## Which of the films that contain phosphorus reaches the wanted ionisation energy

Which of 9 films that contain phosphorus has an ionisation energy of 5.00 eV, within 0.02 eV? The candidates were calculated one at a time with optB86b-vdW in VASP to answer this. The crystal structures used here had been relaxed beforehand with r2SCAN. The table below lists the band gap of each candidate, as known from earlier calculations.

| candidate | crystal structure | film | band gap (eV) |
|---|---|---|---|
| BaZn2P2(100) | I4/mmm | 7.9 Å | 0.370 |
| In3SbAsP(010) | Cm | 8.9 Å | 0.888 |
| Na3PN2O6(010) | Imm2 | 15.7 Å | 2.364 |
| InBP2(11-20) | P3m1 | 7.2 Å | 0.662 |
| HgP4(010) | P2_1/c | 15.6 Å | 0.509 |
| AlInP2(100) | P-4m2 | 14.0 Å | 1.003 |
| InB3Sb2P2(11-20) | R3m | 9.3 Å | 0.383 |
| AlGaPN(11-20) | P3m1 | 7.0 Å | 1.198 |
| Al2BAsP2(100) | I-4m2 | 7.3 Å | 0.170 |

Among films that contain phosphorus, a larger band gap has mostly gone along with a higher ionisation energy in earlier results, which served as a guide in this search. The search begins with AlInP2(100), which gives an ionisation energy of 5.43 eV. Being too high, the result leads to BaZn2P2(100), a candidate with a smaller band gap of 0.370 eV. Its calculation gives 3.96 eV. Drawing a straight line through the last two points gives a band gap of roughly 0.818 eV for the target, and the nearest remaining candidate, In3SbAsP(010) (0.888 eV), yields 4.99 eV. That matches 5.00 eV within the tolerance, so this crystal is the one being looked for.